Locating a target refractive index among crystals of four elements

The task is to pick, from 10 crystals of four elements, a crystal with a refractive index of 2.095 within 0.050. We calculate the refractive index with PBE+D3(BJ) in VASP 6.6.1, one candidate at a time.

The following table gives the minimum direct gap of the candidates, as found in earlier calculations.

<table>
<tr><th>candidate</th><th>minimum direct gap (eV)</th></tr>
<tr><td>MgCdI2Br2 (Pmm2)</td><td>2.40</td></tr>
<tr><td>CaMgH4O4 (C2/m)</td><td>4.13</td></tr>
<tr><td>ZnCd2SnO4 (Amm2)</td><td>1.54</td></tr>
<tr><td>Na2CaH2Cl2 (P4/mmm)</td><td>2.64</td></tr>
<tr><td>AgAsNF (R3m)</td><td>1.43</td></tr>
<tr><td>Si3GeC2O4 (C2)</td><td>2.40</td></tr>
<tr><td>CdHgI2Br2 (Pmm2)</td><td>1.42</td></tr>
<tr><td>AlB2PN2 (Cm)</td><td>1.90</td></tr>
<tr><td>LiBiBr2Cl2 (Cmmm)</td><td>2.91</td></tr>
<tr><td>SbAsI3Cl3 (P3)</td><td>2.46</td></tr>
</table>

The choice is guided by a trend seen in earlier results for crystals of four elements: a larger minimum direct gap mostly comes with a lower refractive index.

For AlB2PN2, the first candidate, the result is 2.430. Since the result is too high, we move to SbAsI3Cl3, whose minimum direct gap of 2.46 eV is larger. Its result is 2.318. This is too high, so we turn to a crystal with a larger minimum direct gap: LiBiBr2Cl2, with 2.91 eV. It gives 2.107. This crystal is the one we were looking for, found after three runs.